# Identifying, among crystals that contain titanium, a crystal with a specified mean nearest-neighbour distance

The search covers 13 crystals that contain titanium, of which one with a mean nearest-neighbour distance of 2.5635 Å, to within 0.0300 Å, is required. Each candidate is calculated individually with PET-OMAD-S in UPET. The mean atomic mass of each candidate, already known, is listed in the following table.

| candidate | structure | mean atomic mass (u) |
|---|---|---|
| Zr3TiN4 | Imma | 47 |
| TiCd2SnO6 | R3 | 49 |
| Ti3CdC | Pm-3m | 54 |
| Ti3WSi5Ge3 | P2 | 57 |
| TiTaSi | P3m1 | 86 |
| Ti2NbCN2 | I4mm | 38 |
| TiTaNbCN2 | Pm | 60 |
| TiAl2 | Fddd | 34 |
| ZrTi2Ta2Si5 | R3m | 69 |
| ScTiRu2 | P4/mmm | 74 |
| ZrTiSi2Ge2 | F222 | 57 |
| LiLaTi2O6 | I-42m | 34 |
| TiRuCN | R3m | 44 |

Previous results for crystals that contain titanium indicate that the mean nearest-neighbour distance is mostly larger where the mean atomic mass is higher. This relation informs the selection.

The search begins with TiCd2SnO6, whose mean nearest-neighbour distance is calculated to be 2.0221 Å. This result is too low, so a crystal with a higher mean atomic mass is taken next: ScTiRu2, with a mean atomic mass of 74 u. It gives 2.6832 Å. A straight line through the preceding two results meets the target at a mean atomic mass of approximately 69 u. The candidate closest to this is ZrTi2Ta2Si5, with 69 u, and it yields 2.5415 Å. This crystal is therefore the one sought, and the search ends.